The task: find, among 13 crystals that contain aluminium, one with an effective hole mass of 1.38 mₑ, to within 0.07 mₑ. Each candidate is calculated separately with r2SCAN in VASP 6.6.1. The atomic positions and cells were first relaxed with PBE.

Here is the band gap for each candidate, taken from earlier calculations.

| candidate | structure | band gap (eV) |
|---|---|---|
| Hf2VAlO8 | I-4 | 1.96 |
| LaAl2FeO6 | R32 | 1.01 |
| Al4As3P | R3m | 1.76 |
| RbAlO2 | Pna2_1 | 4.44 |
| Sc2AlInN4 | P3m1 | 2.32 |
| Al2BN3 | Immm | 2.73 |
| ScAlN2 | P-4m2 | 2.59 |
| Al5As4P | R3m | 1.77 |
| Al2CS | R3m | 1.24 |
| AlGaIn2O6 | P-6m2 | 2.19 |
| AlBiTeO2 | I4mm | 0.34 |
| LuScAl2O6 | I-42m | 3.56 |
| Y3Sc2Al2N7 | R3m | 0.55 |

Among crystals that contain aluminium, earlier results link band gap and effective hole mass: those with a larger band gap mostly have a larger effective hole mass. This helps us pick.

The first candidate is ScAlN2. Its effective hole mass comes out at 1.92 mₑ. Too high. We move to a smaller band gap and pick Hf2VAlO8, whose band gap is 1.96 eV. This gives 3.02 mₑ. For Hf2VAlO8, the value moved the wrong way. The band gap alone does not decide the result. We continue. Since the result is too high, we choose a crystal with a smaller band gap. This is Y3Sc2Al2N7, at 0.55 eV. Its result is 0.46 mₑ. A straight line through the last two results reaches the target at a band gap near 1.06 eV. The closest candidate still left is LaAl2FeO6 (1.01 eV), which gives 1.36 mₑ. That matches the target. The search stops here.